Target: a mean nearest-neighbour distance of 2.4182 Å for TiMn2 (P6_3/mmc), within 0.0020 Å. I vary the biaxial strain in the (0001) plane and calculate with r2SCAN, using VASP. Only -2.25, -1.5, -0.75 and 0 % can be computed, so I stay with those.

Starting point 0 %. Result: 2.4535 Å. Current result: too high. Because stretching a crystal usually moves its atoms apart, the next setting is -1.5 %. It gives 2.4291 Å. Drawing a straight line through the last two results, I expect the target at about -2.17 %. At -2.25 %, the nearest setting, the result is 2.4181 Å. This is close enough to 2.4182 Å. The search ends after three runs.